**Pressure required for a chosen minimum direct gap in SrBi2O6 (P-31m)**

Using VASP 6.6.1 at the PBEsol level, we searched for the pressure giving SrBi2O6 (P-31m) a minimum direct gap of 1.607 eV, within 0.005 eV. Only 0, 2.5, 5 and 7.5 GPa can be used as settings for the runs.

A first calculation at 7.5 GPa yields 1.649 eV. Starting from an extreme setting gave a value above the target. That leaves only the settings on one side, and 5 GPa comes next, at 1.647 eV. The change was in the right direction but too small, so the next run is at 2.5 GPa, giving 1.607 eV. That meets the tolerance, and the search finishes after three runs.